### Finding the biaxial strain in the (001) plane at which HfTi2NbSi8 (Amm2) reaches a set density

Question: at which biaxial strain in the (001) plane does the density of HfTi2NbSi8 (Amm2) reach 5.31 g/cm³, within 0.01 g/cm³? I answer it with PBEsol calculations in VASP 6.6.1. Runs are possible at 0, +1.5, +3 and +4.5 % only, so I have to work with those points.

The first setting I try is 0 %. Result: 5.62 g/cm³. The last result is too high, and stretching a crystal usually lowers its density. I therefore chose +3 % as the next setting. Result: 5.42 g/cm³. The linear estimate from the last two runs is about +4.7 %. Nearest setting available: +4.5 %. Result: 5.32 g/cm³. This is close enough to 5.31 g/cm³, and the search ends.

All runs described above are listed below in the order I made them.

```
strain (%)  density (g/cm³)
0                      5.62
3                      5.42
4.5                    5.32
```